**Search among crystals of space group Pm by density of states near the Fermi level**

Calculations with PBE+D3(BJ) in GPAW 26.7.0, done for one candidate at a time, are used to find which of 11 crystals of space group Pm has a density of states near the Fermi level of 0.31 states/eV per atom, within 0.01 states/eV per atom.

For each candidate, the table gives the known mean atomic mass.

```
candidate   mean atomic mass (u)
TiVTe2Se2                  85.33
ZrVTe2Se2                  92.55
HfVTe2Se2                 107.10
Ga2BiSbTe6                123.58
TiMoS4                     45.34
Hf2Te2SeS                 120.54
HfPtTe2Se2                131.12
TiVSe3S                    61.30
SiSnTe2S2                  77.69
TaPtSeS3                   91.86
Hf2P3I3                   103.83
```

Since earlier results for crystals of space group Pm show a lower density of states near the Fermi level mostly where the mean atomic mass is higher, the candidates are chosen with this in mind. Starting with HfVTe2Se2, the calculation gives 0.48 states/eV per atom. The next candidate, HfPtTe2Se2, has a higher mean atomic mass (131.12 u), as the last result was too high. It gives 0.25 states/eV per atom. A straight line through the last two results puts the target at a mean atomic mass of about 124.85 u. Of the candidates left, Ga2BiSbTe6 comes nearest (123.58 u), and it gives 0.36 states/eV per atom. In total, three runs were made. The results of those runs and the rule used to choose candidates suggest that the wanted crystal should have a mean atomic mass from 123.58 u to 131.12 u. No candidate left untried lies in that range. The closest result was 0.36 states/eV per atom, for Ga2BiSbTe6.